### Finding the right pressure for the minimum direct gap of Sr2ZrTiO6 (Pmm2)

Our aim was to tune the pressure until the minimum direct gap of Sr2ZrTiO6 (Pmm2) came within 0.01 eV of 2.87 eV. All runs were done in VASP with PBEsol. Only the settings 0, 2, 4, 6 and 8 GPa were possible for the runs.

At 8 GPa, the result is 2.63 eV. The value from the first run, at the extreme setting, was too low. With only one direction left to go, we moved on to 4 GPa. This run gave 2.75 eV. A linear estimate based on the last two runs gives about 0.0 GPa. We ran 0 GPa, as close to that as possible, and obtained 2.87 eV. This meets the target of 2.87 eV within the tolerance, which ends the search.